For PbTiO3 (P4mm), we look for the biaxial strain in the (110) plane at which the in-plane stress equals 3.471 GPa to within 0.400 GPa. Each run uses optB88-vdW in VASP 6.6.1. Only the settings -2, -1, +1 and +2 % can be computed, and the search is restricted to them.

The search begins at -2 %, which gives -4.155 GPa.

The current result is too low, and more stretching needs more tensile stress. The search accordingly continues with -1 % and obtains -1.987 GPa.

Right direction, not far enough: we move on to +2 % and obtain 3.516 GPa.

With 3.516 GPa at +2 %, the target of 3.471 GPa is met after three runs.

Exactly 3.471 GPa would occur at about +1.98 %, interpolated between the runs.